For SiGe3O8 (Immm), the biaxial strain in the (001) plane is varied until the minimum direct gap is 2.73 eV within 0.04 eV. All runs use PBE in Quantum ESPRESSO 7.5. The settings open to calculation are -3, -2, -1 and 0 %, and no others.

The first run, at 0 %, gives 1.95 eV. Run one, at the limit of the range, gave too low a value, which leaves the settings on one side. Of these, −2 % is next and yields 2.46 eV. A straight line through the last two runs reaches the target at about −3.1 %. The nearest available setting, −3 %, gives 2.72 eV. The target is met at −3 % with 2.72 eV, after three runs.

For reference, the complete sequence of runs is tabulated below.

| strain (%) | minimum direct gap (eV) |
|---|---|
| 0 | 1.95 |
| −2 | 2.46 |
| −3 | 2.72 |